### Sheets that contain hafnium: selection by ionisation energy

This section searches 11 sheets that contain hafnium for a crystal with an ionisation energy of 6.117 eV, allowing a deviation of 0.030 eV. Calculations with PBE+D3(BJ) in GPAW are carried out for one candidate after another.

The following table summarizes the mean nearest-neighbour distance of the candidates, as obtained in earlier calculations.

| candidate | form | mean nearest-neighbour distance (Å) |
|---|---|---|
| ZrHfSeS3 | single layer | 2.57 |
| ZrHf3Se3S5 | 2 layers | 2.58 |
| ZrHf3Se7S | 2 layers | 2.64 |
| ZrHf2Se3S3 | 2 layers | 2.58 |
| ZrHf4Se10 | 2 layers | 2.67 |
| HfTeS | parallel, S over Hf | 2.66 |
| ZrHf2S6 | 2 layers | 2.54 |
| ZrHfSe2S2 | 2 layers | 2.59 |
| Zr2HfSnSe8 | single layer | 2.67 |
| ZrHfSnSe6 | 2 layers | 2.66 |
| ZrHfSe3S | single layer | 2.61 |

Earlier results for sheets that contain hafnium indicate that the mean nearest-neighbour distance and the ionisation energy mostly move in opposite directions. Candidates with a larger mean nearest-neighbour distance are therefore expected to have a lower ionisation energy. For the first candidate, Zr2HfSnSe8, the calculated ionisation energy is 5.645 eV. Since the result is below the target, a crystal with a smaller mean nearest-neighbour distance is chosen next. This is ZrHfSeS3, whose mean nearest-neighbour distance is 2.57 Å, and its result is 6.005 eV. Drawing a straight line through the two most recent results points to a mean nearest-neighbour distance near 2.54 Å. Among the crystals left, ZrHf2S6, at 2.54 Å, is nearest, and its result is 6.345 eV. The interval from 2.54 Å to 2.57 Å is where, according to the results and the guiding rule, the mean nearest-neighbour distance of the wanted crystal should lie. None of the candidates not yet computed falls inside it, and the search therefore ended without a result. Its closest approach was ZrHfSeS3, at 6.005 eV.